Thickness of a film with (101) faces as a means to set the minimum direct gap of BeO (P4_2/mnm)

This section finds the thickness of a film with (101) faces at which BeO (P4_2/mnm) has a minimum direct gap of 5.499 eV, within 0.010 eV. The runs use PBEsol+D3(BJ) in VASP. Before these calculations, the structures were relaxed with HSE06. The available runs are limited to 4.6, 7, 9.3 and 11.6 Å.

At 9.3 Å, the first run gives 5.587 eV. This lies above the target. To find the direction, a second run is made at 11.6 Å. The result is 5.626 eV. The result is further from the target than before. The search turns to 7 Å, on the other side. It gives 5.502 eV. The result is close enough to the target. The search took three runs.